The aim is to find the biaxial strain in the (0001) plane at which GaBP2 (P3m1) attains a Poisson's ratio of 0.191 (tolerance 0.001). Calculations with PBEsol in Quantum ESPRESSO are used to answer this. Only the settings 0, +1, +2 and +3 % are accessible to the calculations.

The run at 0 % returns 0.207. An extreme setting was used for the first run, and the resulting value exceeded the target. The remaining settings all lie on one side of it. Of these, +2 % came next and gave 0.190. The value is sufficiently close to the target of 0.191, and the search is complete after two runs.